# Picking from crystals that contain mercury the crystal closest to a target formation energy

Question: which of 11 crystals that contain mercury has a formation energy of -2.43 eV/atom, within 0.09 eV/atom? We calculate the formation energy with PBE+U in VASP, one candidate at a time. The table lists the known mean atomic mass of each candidate.

| candidate | mean atomic mass (u) |
|---|---|
| RbCoHg3F9 (P-6c2) | 66 |
| Eu13Mn4Hg7 (R3m) | 150 |
| NiHg2OF4 (Cmc2_1) | 69 |
| NaCrHgF6 (P4_2nm) | 43 |
| Mn6CoHgO12 (R-3) | 39 |
| MnGaHgF6 (P321) | 49 |
| MnHg2F4 (Pbam) | 76 |
| Gd6Hg4PdRh12 (Im-3m) | 134 |
| CaFeHgF6 (P-31c) | 46 |
| NaFeHgF6 (P321) | 44 |
| NiHgP2O7 (C2/c) | 39 |

Earlier results for crystals that contain mercury show that those with a higher mean atomic mass mostly have a higher formation energy. That guides the choice here.

Starting with Eu13Mn4Hg7, we get a formation energy of -0.08 eV/atom. Too high, so we go to a lower mean atomic mass: CaFeHgF6 (46 u), which gives -2.77 eV/atom. The last two results, on a straight line, point to a mean atomic mass of about 59 u. RbCoHg3F9 is closest with 66 u and gives -1.99 eV/atom. A straight line through the last two results puts the target at a mean atomic mass of about 55 u. Of the candidates left, MnGaHgF6 comes nearest, at 49 u, and gives -2.46 eV/atom. That settles it. This crystal is the one looked for.